Goal: a minimum direct gap of 0.921 eV (within 0.004 eV) for V2CdO6 (Fm-3m), to be reached by adjusting the pressure. All runs used HSEsol in VASP. Before these runs, the structures had been relaxed using PBE. We could run the calculations at 0, 5, 10, 15 and 20 GPa, and at no other settings.

Started at 0 GPa. Result: 0.897 eV. The first run had used a setting at one end of the range, and its result was too low. Only settings on one side were left, so 5 GPa came next. It gave 0.919 eV. The result lay within the tolerance, so the search stopped there.